# A wanted band gap among crystals of space group Pm that contain nitrogen: work so far

The question is which of 11 crystals of space group Pm that contain nitrogen has a band gap of 0.36 eV, within 0.09 eV. I answer it by calculating the candidates one after another with PBEsol in SIESTA.

Earlier calculations already provide the formation energy of each candidate. I list these values here.

```
candidate     formation energy (eV/atom)
Na2Li2ScNbN4                     -1.0233
YAl3N4                           -1.5671
Ge5SnN8                          -0.1184
Zr3Si3N8                         -1.4109
GaIn3AsN3                        -0.0866
GaIn3SbN3                        -0.0197
Si3Pb3N8                         -0.0637
Hf3Si3N8                         -1.4770
Ta4W2CN5                         -1.1342
GeSn5N8                           0.0935
Ti3Si3N8                         -1.4601
```

I used a trend from earlier results for crystals of space group Pm that contain nitrogen. Those with a higher formation energy mostly have a smaller band gap.

The first candidate is Na2Li2ScNbN4, with a band gap of 0.89 eV. Since the result is too high, I moved to Ge5SnN8, whose formation energy is higher at -0.1184 eV/atom. The result is 1.30 eV. The rule of thumb failed for Ge5SnN8, whose result moved away from the target. The formation energy alone does not settle it, so the search continues. Since the result is too high, I moved to GeSn5N8, whose formation energy is higher at 0.0935 eV/atom. The result is 0.32 eV. This crystal is the one that matches the target of 0.36 eV, so the search is complete.